Among 9 crystals that contain hafnium, we look for a formation energy of -1.147 eV/atom within 0.100 eV/atom. Candidates are run one after another with SevenNet-0 in SevenNet 0.13.0. For guidance, the known mean atomic mass of every candidate is listed here.

```
candidate	mean atomic mass (u)
Zr2HfTiSe8 (P-4m2)	86.71
ZrHf3O8 (P-4m2)	62.89
Hf2Si (I4/mcm)	128.35
ZrHf3S8 (P-4m2)	73.60
ZrHf3Se8 (P-4m2)	104.87
Sr3Hf2TiO9 (P-3m1)	54.11
HfTiPb2O6 (I4mm)	73.68
Ba3HfF10 (Pmmm)	55.75
HfTiNbN3 (P3m1)	60.21
```

Guiding the search is a trend seen earlier in crystals that contain hafnium, whose members with a higher mean atomic mass mostly show a higher formation energy.

1. First up is HfTiNbN3: -1.522 eV/atom.
2. Too low. Moving to a higher mean atomic mass, we try ZrHf3O8 (62.89 u) and get -3.484 eV/atom.
3. Against expectation, ZrHf3O8 took the value away from the target. Clearly more than mean atomic mass matters here, and the search goes on. With the result too low, we turn to ZrHf3Se8, which has a higher mean atomic mass (104.87 u). Result: -1.151 eV/atom.

Here the search ends, since this is the crystal that was looked for.